## Finding the share of N replaced by C that gives TaNbN2 (C2) a chosen density

We want the share of N replaced by C at which TaNbN2 (C2) has a density of 10.8 g/cm³, with a tolerance of 0.1 g/cm³. Each run is a PET-OMat-S calculation in UPET. For this question, the set of allowed settings is fixed: 0, 33.3, 66.7, 83.3 and 100 %.

The first run, at 33.3 %, gives 10.5 g/cm³. Too low. A single run does not say which way to change the setting, so the next run is at 83.3 %. It gives 10.2 g/cm³. Since the result moved the wrong way, we change direction and run at 0 %. The result is 10.8 g/cm³. The result meets the target of 10.8 g/cm³ within the tolerance. The search stops here.